**Identifying a crystal with the target effective electron mass among crystals that contain tin**

The aim is to find, among 10 crystals that contain tin, a crystal whose effective electron mass is within 0.06 mₑ of 1.86 mₑ. Each candidate is calculated in turn with r2SCAN in VASP. The calculations use structures previously relaxed with PBEsol.

Values of band gap for all candidates, taken from earlier calculations, are as follows.

| candidate | structure | band gap (eV) |
|---|---|---|
| CdSnTeS | P3m1 | 0.68 |
| Ti3SnS8 | P-4 | 1.62 |
| ZnSnBi2O6 | R3 | 3.47 |
| Ti3SnSe8 | P-4 | 1.15 |
| Ti3SnO8 | P-4 | 4.18 |
| WSnO5 | Cm | 2.37 |
| Si3Ge3SnC | Pmm2 | 0.30 |
| Cs2SnPbI6 | P4/mmm | 0.71 |
| BaSrTiSnO6 | I-4 | 3.47 |
| SiSn3O8 | C2/m | 2.05 |

Earlier results for crystals that contain tin show that those with a larger band gap mostly have a larger effective electron mass, which guides the choice.

For the first candidate, Ti3SnS8, the effective electron mass is 1.54 mₑ. The value falls short of the target, so WSnO5, with a larger band gap of 2.37 eV, comes next and gives 1.75 mₑ. Too low. The next candidate has a larger band gap: ZnSnBi2O6, at 3.47 eV, gives 0.98 mₑ. Against the rule of thumb, ZnSnBi2O6 moved the result away from the target. The band gap is evidently not the only factor, and the search goes on. A larger band gap should raise the result, so Ti3SnO8 (4.18 eV) is calculated next, giving 1.83 mₑ. This is the crystal sought, and the search ends.